## Choosing the biaxial strain in the (111) plane that gives MgO (rock salt) a target electronic permittivity

Here is a search problem. For MgO (rock salt), at which biaxial strain in the (111) plane does the electronic permittivity come to 3.303 within 0.006? The runs use PBEsol in Quantum ESPRESSO 7.5. Only the settings 0, +1.5, +3 and +4.5 % are open to us, so we work with these.

As a starting point we take 0 %, which gives 3.231.
We began at one end of the range and got a value below the target. The search can only continue in one direction now. Trying +1.5 % gives 3.264.
The last two runs define a straight line that meets the target at around +3.3 %. At +3 %, the closest setting, we get 3.301.
That is close enough to the target of 3.303, and we can stop.